# Searching among crystals that contain selenium for a wanted density

The task is to pick, from 12 crystals that contain selenium, the one whose density is 7.98 g/cm³ within 0.10 g/cm³. We work through the candidates one by one, using Stillinger-Weber in LAMMPS 22 Jul 2025.

For every candidate, the mean atomic mass is already known. The table lists it.

| candidate | mean atomic mass (u) |
|---|---|
| Zn6Se5S (Cm) | 68.27 |
| Zn4Se3S (R3m) | 66.31 |
| Zn5TeSeS3 (P1) | 62.97 |
| Zn3CdSe4 (Pmm2) | 78.05 |
| Zn6Te3SeS2 (P31m) | 76.51 |
| Zn5SeS4 (I-4m2) | 53.41 |
| Hg6Te2SeS3 (P3m1) | 136.16 |
| Cd2SeS (Cc) | 83.96 |
| ZnCd3Se4 (Cm) | 89.81 |
| Zn6Te4SeS (C2) | 84.48 |
| CdHg3SeS3 (Amm2) | 111.17 |
| Zn2Cd2SeS3 (Pm) | 66.34 |

Among crystals that contain selenium, earlier results show that the density is mostly higher when the mean atomic mass is higher. This guides our choice of candidate. Starting with Cd2SeS, we get a density of 5.32 g/cm³. Since the value falls short, we look for a higher mean atomic mass. Hg6Te2SeS3 has 136.16 u, and its result is 8.03 g/cm³. This lies within the tolerance, so the search ends with this crystal.